The task is to find the biaxial strain in the (001) plane at which GaAlP2 (Cm) has a volume per atom of 20.70 Å³, to within 0.03 Å³. The volume per atom is calculated with PBEsol in VASP. Runs are possible at -0.8, 0, +0.8 and +1.6 % and at no other setting.

At 0 %, the first calculation gives 20.29 Å³. It is known that stretching a crystal usually gives it more volume. Since the value so far is too low, this points the search toward +1.6 %, and that setting gives 20.68 Å³. No more runs are needed, since this result is within the tolerance of the target.